What biaxial strain in the (0001) plane puts the volume per atom of Ga7InSe8 (P3m1) at 24.14 Å³? Within 0.08 Å³ is good enough. We try settings one by one with MACE-MPA-0+D3(BJ) in MACE. We can't pick any setting we like. We can run at -4.5, -3, -1.5 and 0 %, and only there.

We start at 0 %. That gives 25.30 Å³.

Our value is too high. Because stretching a crystal usually gives it more volume, the next step is -3 %. It gives 24.19 Å³.

That is inside the tolerance. We end the search after two runs.